The aim was to find the biaxial strain in the (0001) plane for which the density of states near the Fermi level of Ti3TaCo12 (R-3m) equals 1.21 states/eV per atom to within 0.01 states/eV per atom. To this end, PBE calculations were run with CP2K. Prior to these calculations, the structures were relaxed with LDA. Runs are available at -1.2, 0, +1.2 and +2.4 % only.

The first run, at -1.2 %, gave 1.14 states/eV per atom. A value below the target was obtained in the first run, which used a setting at one end of the range. The search is therefore continued on the one remaining side, with +1.2 %. The result is 1.21 states/eV per atom. The tolerance is met, and the search is concluded with two runs in total.